Exercise: at which thickness of a film with (100) faces does the density of states near the Fermi level of Nb4CN2 (I4/mmm) reach 0.512 states/eV per atom, within 0.002 states/eV per atom? We answer this with calculations using PBE in GPAW 26.7.0. Calculations are available only at 4.4, 6.6, 8.9 and 11.1 Å.

We start at 4.4 Å. The result is 0.640 states/eV per atom. Step 2. The value from the first run is too high. That run used an end setting, so all remaining settings lie on one side of it. We take 8.9 Å next. The result is 0.517 states/eV per atom. The value moved toward the target but did not reach it. So we continue to 11.1 Å. It gives 0.513 states/eV per atom. This value is close enough to the target of 0.512 states/eV per atom. The search stops here.